# Searching among crystals that contain niobium for a target density of states near the Fermi level

Which of 15 crystals that contain niobium has a density of states near the Fermi level of 0.87 states/eV per atom, to within 0.05 states/eV per atom? We calculate the density of states near the Fermi level with PBE in GPAW, one candidate at a time.

The mean nearest-neighbour distance of each candidate is known from earlier calculations and is listed below.

| candidate | structure | mean nearest-neighbour distance (Å) |
|---|---|---|
| Ti3Nb | Amm2 | 2.826 |
| Nb2MoN3 | P-3m1 | 2.182 |
| ZrNbCN | P4/mmm | 2.249 |
| Nb3Sn | Pm-3n | 2.734 |
| NbAg | Pmma | 2.776 |
| TiNb3Co4 | P4/mmm | 2.623 |
| ZrNbCl6 | Fm-3m | 2.454 |
| Ta3NbSi4 | Pmm2 | 2.670 |
| NbAlAgRu | F-43m | 2.750 |
| Zr3NbSi4 | Pmmm | 2.693 |
| NbWCN | Pmm2 | 2.196 |
| NbCrCN | R3m | 2.100 |
| NbMn2Al | Heusler | 2.598 |
| SrCaTiNbO6 | F-43m | 2.148 |
| Nb3Ge | Pm-3n | 2.653 |

We choose with a rule drawn from earlier results for crystals that contain niobium: a larger mean nearest-neighbour distance mostly means a higher density of states near the Fermi level.

The first candidate is Nb2MoN3, with a density of states near the Fermi level of 0.57 states/eV per atom. Since this falls short, we choose a candidate with a larger mean nearest-neighbour distance, namely ZrNbCl6 (2.454 Å). Its result is 0.70 states/eV per atom. The linear estimate from the last two results places the target near a mean nearest-neighbour distance of 2.810 Å. The closest remaining candidate is Ti3Nb, at 2.826 Å, which yields 1.58 states/eV per atom. A linear estimate based on the last two results suggests a mean nearest-neighbour distance of about 2.526 Å. We therefore calculate NbMn2Al, whose mean nearest-neighbour distance of 2.598 Å is the nearest remaining, and find 0.76 states/eV per atom. From a straight line through the last two results, the target should lie at a mean nearest-neighbour distance of about 2.629 Å. Among the remaining crystals, TiNb3Co4 is closest with 2.623 Å. Its result is 0.87 states/eV per atom. So this crystal is the answer, matching 0.87 states/eV per atom closely enough.